For NbWMo2S8 (P3m1), the biaxial strain in the (0001) plane is varied until the mean nearest-neighbour distance comes to 2.4225 Å, within 0.0008 Å. The calculations use PBE+D3(BJ) in VASP 6.6.1. Runs are possible at 0, +0.75, +1.5 and +2.25 % only.

Run 1, at 0 %: 2.4169 Å. Because stretching a crystal usually moves its atoms apart, a value that is too low calls for a move toward +1.5 %. That run gives 2.4275 Å. The last two results, joined by a straight line, reach the target at about +0.79 %. At +0.75 %, the nearest available setting, the result is 2.4221 Å. This is within the tolerance, and the search ends after three runs.

All runs described above are listed below in the order in which they were made.

```
strain (%)  mean nearest-neighbour distance (Å)
0                                        2.4169
1.5                                      2.4275
0.75                                     2.4221
```